Finding the strain along [100] under uniaxial stress that gives NiIrRu2 (Pmm2) a target volume per atom

The task is to find the strain along [100] under uniaxial stress at which NiIrRu2 (Pmm2) has a volume per atom of 12.965 Å³, to within 0.004 Å³. The calculations use PBEsol in VASP 6.6.1. Our choice is restricted to 0, +0.5, +1 and +1.5 %, because these are the only settings at which a run can be done.

Our first calculation is at 0 %. It gives 12.908 Å³. At this point the value is too low. Recall that stretching a crystal usually gives it more volume. Following this, we move to +1 %, which gives 12.964 Å³. That is within the tolerance, and the search ends here.